Which of 12 crystals of three elements has a maximum zone-centre phonon frequency without LO shift of 623 cm⁻¹, within 20 cm⁻¹? To find out, we calculate the maximum zone-centre phonon frequency without LO shift with PBEsol in VASP 6.6.1 for one candidate after another. The volume per atom of each candidate is known from earlier calculations and is listed below.

| candidate | volume per atom (Å³) |
|---|---|
| TiCu2Au (P4/mmm) | 14.036 |
| Na6BiAs (P-6m2) | 27.589 |
| Ca4GeBr4 (P-43m) | 34.499 |
| YSc4N5 (R-3m) | 11.791 |
| SrBrCl (Cmmm) | 35.296 |
| As2SeO2 (I4/mmm) | 13.944 |
| Pb2TeSe (R3m) | 39.825 |
| NiMoSi (half-Heusler) | 14.164 |
| AgAuCl2 (R-3m) | 20.070 |
| Be4CdSe5 (I-4m2) | 18.863 |
| BaLiP (P-6m2) | 24.665 |
| MnCoTe (half-Heusler) | 16.002 |

We rely on a trend seen in earlier results for crystals of three elements. Those with a larger volume per atom mostly have a lower maximum zone-centre phonon frequency without LO shift.

The first candidate is Pb2TeSe, whose maximum zone-centre phonon frequency without LO shift comes out at 152 cm⁻¹.

The value lies below the target. The next candidate, YSc4N5, has a smaller volume per atom of 11.791 Å³ and yields 624 cm⁻¹.

So this is the crystal that was looked for, and no further candidates need to be checked.